The minimum direct gap of GeO2 (rutile) should come to 1.73 eV, within 0.02 eV. Calculations in VASP with LDA show at which biaxial strain in the (001) plane this happens. A prior relaxation with PBEsol supplies the structures used here. Runs are possible only at -2, -1, 0, +1 and +2 %.

We start at 0 % and get 1.51 eV.

The value lies below the target, and a single point gives no direction. We therefore try +2 % and get 1.33 eV.

A linear estimate places the target at about -2.4 %. Since -2 % is the nearest available setting, the next run uses it and gives 1.74 eV.

The result is close enough to the target of 1.73 eV. The search stops here.